### Which of the crystals that contain cadmium has the bulk modulus I want?

Which of 13 crystals that contain cadmium has a bulk modulus of 50 GPa, within 3 GPa? I calculated the bulk modulus with PBEsol in SIESTA, one candidate at a time.

Before choosing, it helps to look at the volume per atom of the candidates, which earlier calculations have already supplied. The table below gathers them.

| candidate | structure | volume per atom (Å³) |
|---|---|---|
| CdCN2 | R-3m | 13.16 |
| Cd3Ni4Ge3 | P2/m | 15.15 |
| Cd3Ni | Cu3Au type | 17.31 |
| MgIn4CdO8 | F-43m | 13.63 |
| ZnCdCl4 | I-4 | 27.39 |
| ZnCdSn2O4 | P4/mmm | 13.94 |
| Mg3Cd5Si4 | P-43m | 21.26 |
| Cd3Pd | Cu3Au type | 18.12 |
| Cd2SeS | P4/mmm | 21.14 |
| Hf2CdAg | P4mm | 19.91 |
| Cd2TeS | P4/mmm | 23.75 |
| CdO | wurtzite | 16.21 |
| Zn2Cd3TeS4 | I-4m2 | 24.32 |

In earlier results for crystals that contain cadmium, a larger volume per atom is mostly paired with a lower bulk modulus. I used that pattern to decide which candidate to try.

The first candidate is CdO, and its bulk modulus comes out as 101 GPa. Since the value is too high, I chose Zn2Cd3TeS4, with a volume per atom of 24.32 Å³, which is larger. The result is 64 GPa. By a straight line through the last two points, the target should lie at a volume per atom near 27.39 Å³. I chose ZnCdCl4 (27.39 Å³) and got 9 GPa. The window I ended up with runs from 24.32 Å³ to 27.39 Å³. That is where the volume per atom of the crystal I wanted ought to fall, given the rule I followed and the numbers from three runs. But none of the candidates I had yet to try has a volume per atom inside it. The closest was Zn2Cd3TeS4, at 64 GPa.